A screen of crystals of space group C2/m by shear modulus

Among 15 crystals of space group C2/m, we seek one whose shear modulus is 48.01 GPa within 6.00 GPa, calculating candidates one by one with PET-OMAD-S in UPET.

Values of the volume per atom, known from earlier calculations, are given for each candidate in the table below.

| candidate | volume per atom (Å³) |
|---|---|
| TaV2MoC4 | 9.690 |
| Ti4NbN5 | 9.533 |
| Ta2WC3 | 10.710 |
| Pb6TeSe2S3 | 27.866 |
| Ta2NbW2C5 | 10.696 |
| Sb2PS2 | 22.319 |
| MgZn3W4N8 | 9.760 |
| Co2PtSnO4 | 10.760 |
| Sc5Al2N7 | 10.378 |
| MoP2 | 14.320 |
| Tl2PbSe3 | 27.034 |
| Mg2HgC3N6 | 11.740 |
| VWSi4 | 12.957 |
| Ru3Sb4 | 19.453 |
| Sb4Te3Se3 | 29.258 |

The choice is guided by earlier results for crystals of space group C2/m: in these, a larger volume per atom mostly comes with a lower shear modulus. The first candidate is Sb4Te3Se3, with a shear modulus of 16.51 GPa. With the result below the target, the search moves to a smaller volume per atom and takes Tl2PbSe3 (27.034 Å³), which gives 10.30 GPa. Against the rule of thumb, the value for Tl2PbSe3 is further from the target than before. The volume per atom is therefore not all that counts, and further candidates follow. A value that is too low calls for a smaller volume per atom, so Sb2PS2, whose volume per atom is 22.319 Å³, is calculated next, giving 24.88 GPa. A straight line through the last two results puts the target at a volume per atom of about 14.839 Å³. Of the remaining candidates, MoP2 comes nearest with 14.320 Å³ and gives 105.46 GPa. From a linear estimate, the target should correspond to a volume per atom of about 20.023 Å³. Next is Ru3Sb4, whose volume per atom of 19.453 Å³ is nearest to that, giving 50.98 GPa. With this result the crystal sought is found, and no further candidates are examined.